# Setting the effective electron mass of MgZnW2O8 (P2) by adjusting the biaxial strain in the (001) plane

I search for the biaxial strain in the (001) plane at which the effective electron mass of MgZnW2O8 (P2) comes to 1.58 mₑ, accepting a deviation of 0.01 mₑ. Each run is a PBE calculation in CP2K. The settings available to me are 0, +1, +2 and +3 %, and nothing in between.

Starting at 0 %, I get 1.71 mₑ. Starting from the extreme setting gave a value that is too high, so I move inward to +2 %. The result is 1.49 mₑ. A straight line through the last two runs reaches the target at about +1.2 %. The nearest available setting is +1 %, which gives 1.58 mₑ. This is within the tolerance, so the search ends here after three runs.